Target: an effective electron mass of 1.121 mₑ, within 0.030 mₑ, among 12 crystals that contain tantalum. Candidates are calculated one at a time with PBE in CP2K 2026.2. Band gap from earlier calculations, by candidate:

| candidate | band gap (eV) |
|---|---|
| Na2TaNbO6 (P4/m) | 1.870 |
| TaNbTl6O8 (Amm2) | 1.108 |
| MgZrTa2O8 (Cm) | 3.236 |
| Y2TaNbO8 (Immm) | 2.188 |
| TaNbAl2N4O2 (P1) | 2.878 |
| ScTa2GaO8 (Imm2) | 2.330 |
| Ta3NbO10 (Amm2) | 2.653 |
| ZrTa2CdO8 (Cm) | 3.204 |
| LiTa2AgO6 (R3) | 2.391 |
| MgTa2SnO8 (Amm2) | 2.267 |
| KScTaBiO6 (P4mm) | 1.690 |
| Sc2TaNbO8 (Immm) | 2.142 |

Earlier results for crystals that contain tantalum show that those with a larger band gap mostly have a larger effective electron mass. This guides the choice of candidates.

The first candidate is KScTaBiO6, with an effective electron mass of 0.563 mₑ.

Below target. Y2TaNbO8, whose band gap is larger at 2.188 eV, gives 1.139 mₑ.

With a target of 1.121 mₑ, this crystal meets the criterion, and no further crystals are needed.